Finding a crystal with a given ionisation energy among films with (0001) faces

Which of 8 films with (0001) faces has an ionisation energy of 4.734 eV, within 0.080 eV? We calculate the ionisation energy with PBE in Quantum ESPRESSO 7.5, one candidate at a time. Earlier calculations give the band gap of each candidate, listed in the table below.

```
candidate      crystal structure              film  band gap (eV)
SiO2(0001)                P3_221            18.4 Å            3.8
Y2O3(0001)                 P-3m1            11.8 Å            4.1
SiGe(0001)                  R-3m  19.4 Å, H-capped            0.8
SrCd2P2(0001)              P-3m1            22.0 Å            0.7
Sn(0001)                P6_3/mmc   7.7 Å, H-capped            0.2
Sn3N4(0001)               P6_3/m             6.9 Å            0.3
LiTaO3(0001)                 R-3             4.8 Å            4.5
Ga2O3(0001)                 R-3c             4.5 Å            2.3
```

To choose the next candidate, we use a trend seen in earlier results for films with (0001) faces: those with a larger band gap mostly have a higher ionisation energy.

First we calculate Ga2O3(0001) and obtain 6.203 eV.

The result is above the target. We therefore pick a crystal with a smaller band gap, Sn(0001) (0.2 eV), and get 4.733 eV.

That is close enough to the target of 4.734 eV, so the search ends with this crystal after two runs.